This record addresses the following question: at which strain along [010] under uniaxial stress does the density of CdSn2O3 (C2/m) reach 6.17 g/cm³, within 0.01 g/cm³? The answer is determined by calculations with r2SCAN in the unnamed code. The search is restricted to the computed settings, namely -2.4, -1.2, 0, +1.2 and +2.4 %.

At 0 %, the initial calculation yields 6.21 g/cm³. As stretching a crystal usually lowers its density, and the value obtained so far was too high, the search continued with +2.4 %. The result was 6.13 g/cm³.

A straight line through the last two runs reaches the target at about +1.2 %. The nearest available setting is +1.2 %, which gives 6.17 g/cm³. The search therefore ends, having required three runs in total.